The goal was to identify which of 8 crystals of four elements has a band gap of 0.6 eV to within 0.1 eV. For this purpose, the band gap was calculated with revPBE+D3(BJ) in VASP, one candidate after another. The structures entering the calculations were taken from an earlier relaxation with PBE+D3(BJ).

As a guide to the search, the table below lists the mean atomic mass of each candidate, which is already known.

```
candidate    structure  mean atomic mass (u)
BiSb3Te3Se3         Pm                 119.4
Ga3TlGe4Te4         Cm                 101.2
GaIn3Se2S2        P3m1                  79.5
Ga2In2Se3S        P3m1                  79.8
Bi2TeSeS           R3m                 131.3
AlGa2InS6           Cm                  47.4
SiSnSe2S2           Pm                  61.5
Al2In2Se3S        P3m1                  69.1
```

Earlier results for crystals of four elements show that those with a higher mean atomic mass mostly have a smaller band gap, and this trend guided the choice among the candidates.

For the first candidate, AlGa2InS6, we obtain a band gap of 1.1 eV. As the value lies above the target, the search continued with GaIn3Se2S2, which has a higher mean atomic mass of 79.5 u and gives 0.6 eV. This candidate is accordingly the crystal in question, which brought the search to an end.